## Screening crystals of space group P-31m that contain oxygen for a specified lattice parameter a

Among 13 crystals of space group P-31m that contain oxygen, a crystal is sought with a lattice parameter a of 4.852 Å, within a tolerance of 0.030 Å. The lattice parameter a of each candidate is calculated in turn with PET-OMat-S, using UPET 0.3.1.

Known values of the mean atomic mass for all candidates are collected in the table below.

```
candidate,mean atomic mass (u)
CdSb2O6,50
CdAs2O6,40
La2MoO6,52
CdBi2O6,70
CdP2O6,30
PtAs2O6,49
NiAs2O6,34
PbAs2O6,50
HgAs2O6,50
SrPd2O6,44
CaAs2O6,32
PbSb2O6,61
CaIr2O6,58
```

For crystals of space group P-31m that contain oxygen, earlier results suggest that a higher mean atomic mass usually accompanies a larger lattice parameter a, and the candidates are chosen with this in mind. For CdAs2O6, the first candidate, the calculation yields 4.929 Å. To lower the result, the search moves to a lower mean atomic mass, selecting NiAs2O6 (34 u). The value obtained is 4.845 Å. Accordingly, this is the crystal that was looked for, and no further candidates need be examined.